# Screening films with (110) faces by surface energy

Here we go through 10 films with (110) faces, calculating the surface energy of one at a time with PET-OMat-S+D3(BJ) in UPET, until one reaches 1.3 J/m² within 0.1 J/m².

The mean nearest-neighbour distance of each candidate is known from previous calculations and is given in the table.

```
candidate	crystal structure	film	mean nearest-neighbour distance (Å)
CdS(110)	zinc blende	6.3 Å	2.495
HgS(110)	zinc blende	6.2 Å	2.519
InAgSe2(110)	I-42d	8.6 Å	2.578
ZrPtSi(110)	half-Heusler	8.7 Å	2.541
HfSi2C3(110)	Cmc2_1	14.9 Å	1.901
In2Ge2O7(110)	C2/m	16.0 Å	1.837
LuNiP(110)	half-Heusler	4.1 Å	2.369
MgSiN2(110)	I-42d	6.5 Å	1.782
Mg2CdO3(110)	I4/mmm	4.4 Å	2.122
ZnO(110)	zinc blende	6.5 Å	1.924
```

In earlier results for films with (110) faces, a larger mean nearest-neighbour distance usually came with a lower surface energy. The search makes use of this.

1. We start with Mg2CdO3(110), which gives 0.9 J/m².
2. We need a higher value, so we choose ZnO(110) with its smaller mean nearest-neighbour distance of 1.924 Å. It gives 1.2 J/m².

This crystal is the one we were looking for.